# Finding the pressure at which ZrHfSe2O2 (Pmm2) has a given volume per atom

We want the volume per atom of ZrHfSe2O2 (Pmm2) to be 18.20 Å³, within 0.07 Å³. The question is which pressure gives this. Calculations with PBEsol in VASP answer it. The allowed settings are 0, 2, 4, 6 and 8 GPa. We cannot run a calculation at any other setting.

Start with 0 GPa. The calculation returns 19.53 Å³.

We have a value that is too high. It is known that pressure lowers the volume per atom. This points to 4 GPa as the next setting. That run gives 18.82 Å³.

The last two runs define a straight line. On it, the target lies at roughly 7.5 GPa. The closest setting we can use is 8 GPa, which gives 18.21 Å³.

The result lies within the tolerance. We are done after three runs.